# Which of the crystals that contain chromium has the mean nearest-neighbour distance we need

Out of 13 crystals that contain chromium, we want the one with a mean nearest-neighbour distance of 1.9881 Å within 0.0300 Å. The mean nearest-neighbour distance comes from PBE calculations in Quantum ESPRESSO, done candidate by candidate. We have the mean atomic mass for all candidates in hand. Here it is.

| candidate | mean atomic mass (u) |
|---|---|
| Cr3S4 (C2/m) | 41 |
| CrCuS2 (P-3m1) | 45 |
| CrMoN2 (Pmm2) | 44 |
| Cr2MoN3 (P-62c) | 40 |
| Cr3SiO8 (Pmmm) | 26 |
| BaSrCrBiS6 (F-43m) | 68 |
| TiCrN2 (P4/mmm) | 32 |
| K3Cr2AgO8 (P-3m1) | 33 |
| CrFePt2 (Pmmm) | 125 |
| Cr3GaN (Pm-3m) | 48 |
| Cr2TlCo (Heusler) | 92 |
| Cr2MoO9 (Cmmm) | 29 |
| CrFeNi3Pt3 (P-4m2) | 109 |

Earlier results tell us that for crystals that contain chromium, the mean nearest-neighbour distance is mostly larger when the mean atomic mass is higher. That guides the choice here.

We begin with Cr2TlCo and obtain 2.7453 Å. Too high. The next candidate is Cr3SiO8, with a lower mean atomic mass of 26 u, and it gives 1.8637 Å. The linear estimate says a mean atomic mass of about 35 u. We pick K3Cr2AgO8, whose mean atomic mass of 33 u is the closest available, and obtain 1.9416 Å. From the two latest results, a straight line gives a mean atomic mass of roughly 37 u. Among those left, Cr2MoN3 is nearest with 40 u, and its result is 2.0782 Å. Closing this search with no result. The mean atomic mass we need lies between 33 u and 40 u, judging from the results and from the rule we used to choose candidates. There is no candidate left untried in that range. Our best result was 1.9416 Å, obtained for K3Cr2AgO8.